For Bi2Sb2Te3S3 (Cm), the transverse strain is to be brought to -0.253 % within 0.050 % by choosing the strain along [010] under uniaxial stress. Runs use PBE+D3(BJ) in VASP. The available settings are -1.5, -0.75, +0.75 and +1.5 %, and no others.

First run at -1.5 %: the result is 0.490 %. The value so far is too high. Since a crystal that is stretched in one direction usually shrinks across it, the next setting is -0.75 %, on the side this points to. It gives 0.247 %.

On a linear estimate the target lies at about +0.79 %. The nearest setting that can be used is +0.75 %. It gives -0.247 %. That meets the target of -0.253 % within the tolerance, so no further runs are needed.